# Finding the pressure that gives ZrTi6PtSi8 (Pm) a chosen lattice parameter b

At which pressure does the lattice parameter b of ZrTi6PtSi8 (Pm) reach 3.669 Å, within 0.002 Å? Calculations with PBEsol in VASP answer this. The possible settings are 0, 2.5, 5 and 7.5 GPa. Values between them were not calculated.

The search starts at 0 GPa. This gives 3.684 Å. So far the value was too high. The search moved to 5 GPa because pressure usually shortens the lattice parameters. This run gave 3.657 Å. A straight line through the last two runs reaches the target at about 2.8 GPa. The nearest available setting is 2.5 GPa. It gives 3.669 Å. The value is within the tolerance of the target, so the search stopped.

The runs are collected in the table below. They are listed in the order in which they were carried out.

```
pressure (GPa)  b (Å)
0               3.684
5               3.657
2.5             3.669
```